The aim here is to find the strain along [110] under uniaxial stress at which the volume per atom of Fe3Pt (Cu3Au type) reaches 12.503 Å³ within 0.007 Å³, using PBEsol calculations in Quantum ESPRESSO. Runs are available at 0, +1.5, +3 and +4.5 % and at no other settings, which means the setting in question can only be one of these.

At +1.5 %, the first value obtained is 12.483 Å³. It is known that stretching a crystal usually gives it more volume. With the current value too low, this pointed the search toward +3 %, and the run there gave 12.518 Å³. No available setting met the tolerance. The target 12.503 Å³ lies between the results for +1.5 % and +3 %, which are neighbours among the settings, but neither came close enough. The nearer of the two is +3 %, at 12.518 Å³, and a straight line between the two results reaches the target at about +2.4 %.